We have 9 crystals that contain iodine and want one whose formation energy is −0.9647 eV/atom, give or take 0.0500 eV/atom. The formation energy is calculated with SIESTA at the PBEsol level, one crystal at a time.

Earlier calculations provide the following values of the mean nearest-neighbour distance for the candidates.

| candidate | structure | mean nearest-neighbour distance (Å) |
|---|---|---|
| Ag2I3 | R-3c | 2.94 |
| Cs2IBrO6 | Cm | 2.05 |
| CsCuICl | P4/mmm | 2.96 |
| CsKSn2I6 | P4/mmm | 3.33 |
| La2I3Br3 | P-6 | 3.18 |
| CsKICl | P4/mmm | 3.42 |
| K2Na3I5 | I4/mmm | 3.21 |
| Rb2IBrO6 | Cm | 2.03 |
| K2IBrO6 | Cm | 2.00 |

For crystals that contain iodine, earlier results suggest that the formation energy is mostly lower where the mean nearest-neighbour distance is larger. This is our guide in choosing the next candidate.

We start with CsKSn2I6, whose formation energy comes out as −1.1967 eV/atom. That falls short of the target, so we choose a candidate with a smaller mean nearest-neighbour distance, namely La2I3Br3 at 3.18 Å. The calculation gives −2.1140 eV/atom. With La2I3Br3, we have moved away from the target despite the rule of thumb. The mean nearest-neighbour distance alone does not decide the result, and we carry on searching. We are below the target, so we go to K2IBrO6, whose mean nearest-neighbour distance is smaller at 2.00 Å. This gives −0.9840 eV/atom. This lies within the tolerance, so we have found our crystal after three runs.